### NiSi2 (fluorite): setting the distance to the site's neighbours by share of Ni replaced by Co

For NiSi2 (fluorite), the question is which share of Ni replaced by Co gives a distance to the site's neighbours of 2.3211 Å, to within 0.0010 Å. It is answered with PET-OMat-S calculations in UPET. Runs can be performed only at 0, 6.25, 12.5 and 25 %.

Starting at 6.25 % gives 2.3251 Å. The value is too high. With only one run the direction is unknown, so a second run follows at 25 %, giving 2.3177 Å.

By a linear estimate the target lies at about 16.4 %. The nearest setting is 12.5 %, and it returns 2.3184 Å. The target of 2.3211 Å sits between the results for 6.25 % and 12.5 %, two neighbouring settings, and neither is close enough. 12.5 % gives the nearer value, 2.3184 Å. A linear fit between the two suggests about 10.0 %.